### The heat capacity at 300 K of crystals that contain silver: a screening

We search 8 crystals that contain silver for one whose heat capacity at 300 K equals 23.67 J/(K·mol of atoms) within 0.07 J/(K·mol of atoms). Each candidate in turn gets a calculation with PET-OMAD-S in UPET. The table below lists the mean nearest-neighbour distance of every candidate, taken from earlier calculations.

```json
[
  {"candidate": "Mg4Ag3AuSb4 (P-43m)", "mean nearest-neighbour distance (Å)": 2.7768},
  {"candidate": "LuAg2 (I4/mmm)", "mean nearest-neighbour distance (Å)": 2.9449},
  {"candidate": "Cs2AgSbCl6 (Fm-3m)", "mean nearest-neighbour distance (Å)": 2.8611},
  {"candidate": "ZnAg2SnS4 (I-42m)", "mean nearest-neighbour distance (Å)": 2.3916},
  {"candidate": "LiMg2Ag3 (P-3m1)", "mean nearest-neighbour distance (Å)": 2.7755},
  {"candidate": "AgBiTe2 (R-3m)", "mean nearest-neighbour distance (Å)": 3.0004},
  {"candidate": "MgAlAg2 (Heusler)", "mean nearest-neighbour distance (Å)": 2.7862},
  {"candidate": "AgAu3 (Cu3Au type)", "mean nearest-neighbour distance (Å)": 2.8774}
]
```

Earlier results for crystals that contain silver show that those with a larger mean nearest-neighbour distance mostly have a higher heat capacity at 300 K, and this guides the choice of the next candidate. The first candidate, LuAg2, gives 25.07 J/(K·mol of atoms). This is too high, so the next candidate has a smaller mean nearest-neighbour distance: LiMg2Ag3, with 2.7755 Å. It gives 24.30 J/(K·mol of atoms). Since the value is too high, we choose ZnAg2SnS4, with a smaller mean nearest-neighbour distance of 2.3916 Å. The calculation gives 23.11 J/(K·mol of atoms). The search ends here without a match. The results so far, together with the rule that guides the search, place the wanted crystal at a mean nearest-neighbour distance between 2.3916 Å and 2.7755 Å, but none of the untried candidates falls in that range. The closest result is that of ZnAg2SnS4, at 23.11 J/(K·mol of atoms).